Finding the strain along [001] under uniaxial stress at which LaLuO3 (Pnma) reaches a target mean nearest-neighbour distance

We look for the strain along [001] under uniaxial stress at which LaLuO3 (Pnma) has a mean nearest-neighbour distance of 2.234 Å. A difference of 0.001 Å is allowed. The runs use PBEsol in VASP. Only a fixed set of settings can be used. These are 0, +1, +2 and +3 %.

The first run, at 0 %, gives 2.226 Å. So far the result is too low. Because stretching a crystal usually moves its atoms apart, the next setting is +1 %. It gives 2.233 Å. It is within the tolerance. So two runs were enough to reach the target.